**Searching crystals that contain caesium for the desired density of states near the Fermi level**

Which of 8 crystals that contain caesium has a density of states near the Fermi level of 0.9 states/eV per atom, within 0.1 states/eV per atom? The candidates were calculated one at a time with LDA in VASP to answer this. Each structure entered these calculations after a prior relaxation with PBEsol.

Known values of the mean atomic mass for all candidates are collected in the following table.

| candidate | mean atomic mass (u) |
|---|---|
| CsLaSi4 (Pmmm) | 64.0 |
| CsVSb (P4/nmm) | 101.9 |
| CsBa (C2/m) | 135.1 |
| CsMnP (P4/nmm) | 72.9 |
| CsFeSb (P4/nmm) | 103.5 |
| CsCuBrCl2 (Cmcm) | 69.5 |
| CsHfSb (P4/nmm) | 144.4 |
| CsVCuN2 (P-4m2) | 55.1 |

Among crystals that contain caesium, a higher mean atomic mass has mostly gone along with a higher density of states near the Fermi level in earlier results, which served as a guide in this search.

Starting with CsLaSi4, the calculation yields 0.3 states/eV per atom. The value is too low, which points to a crystal with a higher mean atomic mass, and CsVSb, whose mean atomic mass is 101.9 u, yields 1.1 states/eV per atom. Being too high, the result leads to CsMnP, a candidate with a lower mean atomic mass of 72.9 u. Its calculation gives 1.0 states/eV per atom. That matches 0.9 states/eV per atom within the tolerance, so this crystal is the one being looked for.